**In search of the right biaxial strain in the (001) plane: the band gap of TaVO5 (Pmc2_1)**

The aim here is to find the biaxial strain in the (001) plane at which TaVO5 (Pmc2_1) attains a band gap of 1.558 eV, to within 0.020 eV. The answer comes from calculations with PBEsol, run in VASP 6.6.1. Within this study, a crystal can be computed at 0, +1.5, +3 and +4.5 % only.

A first calculation at 0 % yields 1.673 eV.
Since the first run already used an extreme setting and its result came out too high, there was no choice about the direction of the next step. That step was +1.5 %, with a result of 1.562 eV.
This meets the target within the tolerance, and two runs were needed in all.